We want the strain along [010] under uniaxial stress at which Si3Ge2SnC2 (Pmm2) has a mean nearest-neighbour distance of 2.0755 Å. A deviation of up to 0.0005 Å is acceptable. The calculations use PBEsol in VASP 6.6.1. Only the settings -1.5, -0.75, 0, +0.75 and +1.5 % are open to us.

The first run, at 0 %, gives 2.0705 Å.

At this point the value is too low. A known fact helps here: stretching a crystal usually moves its atoms apart. It points the search toward +0.75 %. The value for +0.75 % is 2.0730 Å.

The last two runs define a straight line. That line hits the target at roughly +1.50 %. The run at +1.5 %, the nearest setting, gives 2.0754 Å.

The target was 2.0755 Å. This result lies within the tolerance, so we stop after three runs.

The runs above are summarized in the table below. They appear in the order in which they were made.

```
strain (%)  mean nearest-neighbour distance (Å)
0                                        2.0705
0.75                                     2.0730
1.5                                      2.0754
```